**Target effective electron mass within crystals that contain germanium**

The task is to find, among 10 crystals that contain germanium, one whose effective electron mass is 0.28 mₑ within 0.03 mₑ. Calculations use PBE in the unnamed code, one crystal at a time.

Candidates and their minimum direct gap, known from earlier calculations:

| candidate | structure | minimum direct gap (eV) |
|---|---|---|
| GePb4Te2Se3 | Cm | 0.5 |
| GeSnC14 | P-4m2 | 1.9 |
| MgGeO3 | C2/m | 2.8 |
| LuNbSiGeO8 | I-4m2 | 3.0 |
| SiGe | R3m | 0.7 |
| Zr2GeSnO8 | I-42m | 2.4 |
| ScInSiGeO7 | P1 | 3.2 |
| ZnCdGe2O4 | Cm | 1.4 |
| Zn4SiGe3N8 | P1 | 1.8 |
| Si9Ge5 | R3m | 0.8 |

The choice is guided by earlier results for crystals that contain germanium: where the minimum direct gap is larger, the effective electron mass is mostly larger as well. Calculated first, LuNbSiGeO8 has an effective electron mass of 2.53 mₑ. The result exceeds the target, so the search moves to a smaller minimum direct gap: GePb4Te2Se3 (0.5 eV) yields 0.18 mₑ. A straight line through the last two results puts the target at a minimum direct gap of about 0.6 eV. Of those left, SiGe comes nearest (0.7 eV) and gives 0.26 mₑ. This is the crystal the search was for, and no further candidate is checked.